# Finding a target ionisation energy among films with (001) faces

Among 12 films with (001) faces, which one comes to an ionisation energy of 4.525 eV, within 0.100 eV? To find out, PBEsol calculations are run in the unnamed plane-wave code, one crystal at a time.

Here are the mean nearest-neighbour distances of all candidates, taken from earlier calculations.

```
candidate     crystal structure    film  mean nearest-neighbour distance (Å)
Pb2TeSe(001)               C2/m   7.3 Å                                2.938
LaBiO4(001)                C2/c  10.3 Å                                2.135
GeTe(001)                P4/nmm   8.8 Å                                2.768
PbS(001)              rock salt  14.8 Å                                2.822
SnSiO4(001)             P-42_1m  11.9 Å                                1.852
ZrSeO(001)                P2_13   8.7 Å                                2.202
Ag2SeO4(001)               Fddd  12.5 Å                                1.849
RhAsTe(001)               P2_13  12.3 Å                                2.477
NbGaO4(001)                P2/c  12.4 Å                                1.896
NbNiO4(001)                P2/c   9.9 Å                                1.855
ZnGeO3(001)                Pnma   7.5 Å                                1.901
NaSb(001)                P2_1/c   5.5 Å                                3.008
```

The choice is guided by a trend seen earlier for films with (001) faces. Those with a larger mean nearest-neighbour distance mostly show a lower ionisation energy.

First calculated: RhAsTe(001), giving 4.805 eV. Since the value lies above the target, we take GeTe(001), whose mean nearest-neighbour distance is larger at 2.768 Å. Its result is 4.475 eV. That matches the target 4.525 eV within the tolerance, and the search ends after two runs.